## Finding the biaxial strain in the (100) plane that gives W3MoSi8 (Cmmm) the wanted density

At what biaxial strain in the (100) plane does the density of W3MoSi8 (Cmmm) come to 8.91 g/cm³ (within 0.01 g/cm³)? To find out, we ran PBE calculations in VASP. The available settings are -0.5, 0, +0.5 and +1 %, and no others can be run.

Starting at 0 %, we get 8.84 g/cm³. So far the result is too low. The physics helps here: stretching a crystal usually lowers its density. Following that, we go to -0.5 %, which gives 8.91 g/cm³. This is close enough to the target of 8.91 g/cm³, which ends the search after two runs.